At which strain along [0001] under uniaxial stress does the c-axis lattice thermal conductivity at 300 K of MoSe2 (P6_3/mmc) come to 5.59 W/(m K), within 0.10 W/(m K)? To answer this, rev-vdW-DF2 calculations are run in VASP 6.6.1 at several settings. Only the settings -3, -2, -1 and 0 % can be computed.

Starting at 0 %, the calculation returns 3.01 W/(m K). Because the first run was made at an extreme setting and came out too low, every remaining choice lies on one side of it. The workflow therefore moves to −1 %, and this run returns 3.89 W/(m K). A linear estimate from the last two results places the target near −2.9 %. The next run is therefore at −3 %, the closest setting available, and it gives 5.55 W/(m K). With this result inside the tolerance, the workflow stops, having used three runs in total.

Here is the complete set of runs from this workflow, arranged by the order of execution.

<table>
<tr><th>strain (%)</th><th>c-axis lattice thermal conductivity at 300 K (W/(m K))</th></tr>
<tr><td>0</td><td>3.01</td></tr>
<tr><td>−1</td><td>3.89</td></tr>
<tr><td>−3</td><td>5.55</td></tr>
</table>